Goal: one of 14 crystals that contain strontium with a formation energy of -3.487 eV/atom, within 0.090 eV/atom. Candidates are calculated singly with WC in SIESTA 5.4.2.

For every candidate, the mean atomic mass is known in advance and given below.

```
candidate          structure  mean atomic mass (u)
SrCaAsBr              P4/mmm                  70.6
SrMn4O8                 R-3m                  33.5
SrTiO3      cubic perovskite                  36.7
Sr2TiNbO6             P4/mmm                  41.2
BaSrTiSnO6              Pmmm                  48.8
SrCaTi2O6               P4mm                  31.9
SrIn3             Cu3Au type                 108.0
SrF2                fluorite                  41.9
Sr2CoNiO5             P4/mmm                  41.4
BaSrTiSnO6             F-43m                  48.8
SrTiO3                  R-3c                  36.7
SrMgF4                P4/mmm                  31.3
SrCaZr2O6              I-42m                  40.6
SrCaPI                P4/mmm                  71.4
```

Earlier results for crystals that contain strontium show that those with a higher mean atomic mass mostly have a higher formation energy. I use this to choose the next candidate. The search begins with SrMgF4. Its formation energy is -3.703 eV/atom. Below the target. A crystal with a higher mean atomic mass comes next, SrTiO3 (cubic perovskite) with 36.7 u, giving -3.426 eV/atom. This is the crystal I was looking for, so the search ends here.